Which of 14 films with (10-10) faces has an ionisation energy of 6.13 eV, to within 0.08 eV? Calculations with LDA in CP2K, one candidate at a time, answer this. The geometries used here come from an earlier relaxation with PBE. The table below lists the band gap for each candidate, taken from earlier calculations.

```
candidate,crystal structure,film,band gap (eV)
Si(10-10),P6_3/mmc,"16.7 Å, H-capped",0.6
Al3In3Sb2AsP3(10-10),P31m,12.6 Å,0.6
ScInO3(10-10),P6_3/mmc,12.0 Å,1.3
Sc2AlN3(10-10),P-3m1,8.1 Å,0.7
TiSiC2(10-10),P6_3mc,5.6 Å,1.0
Sc2InN3(10-10),P-3m1,8.4 Å,0.3
Na3Sb(10-10),P6_3/mmc,4.6 Å,0.4
Ga6Sb3AsP2(10-10),P31m,6.2 Å,0.4
MgTe(10-10),wurtzite,16.0 Å,2.2
BP(10-10),wurtzite,13.8 Å,0.5
Zn3Si2GeN6(10-10),P31m,14.0 Å,0.5
Mg2Zn3SnSe3S3(10-10),P31m,18.1 Å,1.2
ZnO(10-10),wurtzite,14.2 Å,0.8
Mg6Te2SeS3(10-10),P31m,6.4 Å,2.4
```

Earlier results for films with (10-10) faces show that those with a larger band gap mostly have a higher ionisation energy, which guides the choice. We start with ScInO3(10-10), which gives 5.80 eV. The result is too low. Choosing a larger band gap, we take MgTe(10-10), whose band gap is 2.2 eV, and get 6.15 eV. That matches the target of 6.13 eV, and the search stops after two runs.